# Which pressure gives the minimum direct gap we want for TiSi2O6 (C222)

For TiSi2O6 (C222) we search for the pressure that gives a minimum direct gap of 4.47 eV within 0.01 eV. Each run is a PBE calculation in ABINIT 10.8.3. Only 0, 3, 6 and 12 GPa are available as settings for a run.

A first calculation at 0 GPa yields 4.17 eV. Because the first run already used an extreme setting and its value was too low, the search can only move in one direction. We tried 6 GPa next, which gives 4.41 eV. We moved in the right direction, just not far enough. The next run is at 12 GPa, further on, and gives 4.47 eV. That is within the tolerance, so the search ends here.

The runs described above are listed below in the order in which they were made.

| pressure (GPa) | minimum direct gap (eV) |
|---|---|
| 0 | 4.17 |
| 6 | 4.41 |
| 12 | 4.47 |